This entry searches for the pressure at which the Drude plasma energy of MnAu2 (I4/mmm) is 6.59 eV, allowing 0.01 eV. PBE calculations in VASP 6.6.1 supply the values. For reference, the settings that can be run are 0, 5, 10 and 15 GPa. Values in between cannot be computed directly.

At 0 GPa the result is 6.39 eV.

The starting point was the extreme setting, and the value it produced was too low. Because no setting lies further out, the remaining candidates are all on one side. Running 5 GPa gives 6.46 eV.

From the last two runs, a linear estimate gives 14.3 GPa. The closest setting available is 15 GPa, and it gives 6.58 eV.

That is close enough to the target of 6.59 eV, and the search stops after three runs.